## Searching crystals of space group I-4 for a chosen formation energy

The aim is to find, among 16 crystals of space group I-4, a crystal with a formation energy of -1.6640 eV/atom, allowing 0.1000 eV/atom. Calculations with LDA in Quantum ESPRESSO are done for one candidate after another. For each candidate, the table below lists the volume per atom obtained in earlier calculations.

```
candidate   volume per atom (Å³)
TiSi5N8                      9.8
Mg2SiGeAs4                  23.4
Zr2HfTiO8                   10.6
AlInAg2Te4                  30.6
In2CdTe4                    33.0
AlInHgSe4                   26.0
ZnAlGaSe4                   22.7
Si5GeN8                      9.6
ZnAl2Se4                    22.8
GaInCdTe4                   31.2
HfTiGe2O8                    9.6
ZrHfTiGeO8                  10.0
ZnAlCdAgS4                  20.5
Hf5SiN8                     12.4
ZnGa2Se4                    22.6
In5As4P                     26.8
```

The choice of candidates is guided by earlier results for crystals of space group I-4, in which a larger volume per atom usually came with a higher formation energy. Starting with HfTiGe2O8, we obtain a formation energy of -2.8262 eV/atom. That falls short of the target, which points to a larger volume per atom. The next candidate is ZnAlCdAgS4 (20.5 Å³), and it yields -0.8098 eV/atom. As the value is too high, the next candidate should have a smaller volume per atom. For Hf5SiN8, with 12.4 Å³, the calculation gives -1.7152 eV/atom. Since this result falls within the tolerance, this is the crystal that was sought, found after three runs.